My question here is simple: what biaxial strain in the (010) plane brings the strain normal to the plane of TiAlCoMo (Pmmm) to -2.680 %, give or take 0.300 %? To find out, I ran PBE calculations in GPAW 26.7.0. I could only run the calculations at -3, -1.5, +1.5 and +3 %, so the answer has to come from those settings.

My first run, at -3 %, gives 2.899 %. So far the value was too high. It is well established that a crystal that is stretched in a plane usually gets thinner across it, so the next setting to try was +1.5 %, and it gave -1.346 %.

The linear estimate from the last two runs is about +2.9 %. The nearest setting I can use is +3 %, which gives -2.711 %. Since this is within the tolerance, there was no need for another run.

For completeness, here are all the runs described above, in the order I made them.

| strain (%) | normal strain (%) |
|---|---|
| -3 | 2.899 |
| 1.5 | -1.346 |
| 3 | -2.711 |